The search covers 11 crystals of three elements. The goal is a band gap of 0.885 eV, within 0.100 eV. One by one, candidates get a PBE+D4 calculation in CP2K. Earlier calculations supply one number per candidate: its formation energy. The table gives these numbers.

```
candidate	formation energy (eV/atom)
In3SbAs2 (I-4m2)	-0.1082
In2SbP (P-4m2)	-0.0811
Lu4Sb3P (Pm-3m)	-1.1071
Al3SbAs2 (Cm)	-0.2740
MgZn2Se3 (I-4m2)	-0.8575
ZnIn2Se4 (I-4)	-0.5758
LiMg2Ag3 (P-3m1)	-0.1639
Hg2PCl (P3m1)	-0.1192
Li3PS4 (I-42m)	-1.0255
NaLi3Cl4 (Pm-3m)	-1.9411
K5Sr2Sb3 (I4/mmm)	-0.5318
```

A rule of thumb guides the next pick. In earlier results for crystals of three elements, those with a higher formation energy mostly have a smaller band gap.

The search begins with Li3PS4. The calculation gives 2.767 eV. The result is above the target. We turn to a crystal with a higher formation energy: K5Sr2Sb3, at −0.5318 eV/atom. Its result is 0.525 eV. A linear estimate puts the ideal formation energy at about −0.6111 eV/atom. Among those left, ZnIn2Se4 is nearest with −0.5758 eV/atom. It gives 0.938 eV. The result is within the tolerance of the target value. This crystal is the answer.